Here is how I looked for the biaxial strain in the plane normal to [001] that brings the shortest interatomic distance of HfO2 (fluorite) to 2.250 Å, within 0.003 Å. All runs used r2SCAN in the unnamed code. For the setting itself, the options are limited to -0.55, 0, +0.28, +1.57 and +4.62 %.

The run at 0 % came first, with 2.190 Å.

With the current value too low, and given that stretching a crystal usually moves its atoms apart, the sensible next step was +1.57 %. It produced 2.210 Å.

A straight line through the last two runs reaches the target at about +4.71 %. The nearest setting available is +4.62 %, which gave 2.248 Å.

Since that falls inside the tolerance, no further runs were needed. In total it took three runs.